## A search among crystals of three elements for a chosen bulk modulus

The task: among 10 crystals of three elements, find one with a bulk modulus of 57.0 GPa, within 6.0 GPa. Each candidate is calculated in turn with PET-OMat-S in UPET 0.3.1. We start from earlier calculations. They give the following volume per atom for the candidates.

\begin{tabular}{lr}
\hline
candidate & volume per atom (Å³) \\
\hline
ZnWSe4 (Pnc2) & 22.1 \\
TiCrN2 (P4/mmm) & 9.2 \\
Al5In3Sb8 (Cm) & 32.4 \\
TaNb5C6 (R32) & 13.4 \\
ScHfSn (P4/nmm) & 23.4 \\
SrAlPt (P-6m2) & 25.1 \\
Cr5AlSi4 (P4/mmm) & 12.5 \\
Si7Ge2C (R3m) & 18.9 \\
GaNi6Si2 (P-62m) & 11.3 \\
ZnFeTe2 (P-3m1) & 20.2 \\
\hline
\end{tabular}

For crystals of three elements, earlier results help. When the volume per atom is larger, the bulk modulus is mostly lower. The choice follows this trend.

The search begins with ScHfSn. It gives 77.3 GPa.

Above target, so the search turns to a larger volume per atom. SrAlPt has 25.1 Å³ and gives 54.2 GPa.

The result matches 57.0 GPa within the tolerance. The search among the crystals stops here.